This record follows a search for the strain along [0001] under uniaxial stress that brings the minimum direct gap of BaCl2 (P-62m) to 4.419 eV, within 0.008 eV. All runs used PBE in GPAW. Results can be looked up for the settings -3, -2, -1 and 0 %, but not for any intermediate setting.

At 0 %, the first run gives 4.592 eV. With the first run at the edge of the range and its value too high, there is just one direction left. We continue with −2 % and obtain 4.480 eV. The last two runs, joined by a straight line, point to about −3.1 %. The nearest available setting is −3 %. It gives 4.422 eV. With this result the target of 4.419 eV is met, and the search ends.

The table below lists every run described above, in the order in which it was made.

```json
[
  {"strain (%)": 0, "minimum direct gap (eV)": 4.592},
  {"strain (%)": -2, "minimum direct gap (eV)": 4.480},
  {"strain (%)": -3, "minimum direct gap (eV)": 4.422}
]
```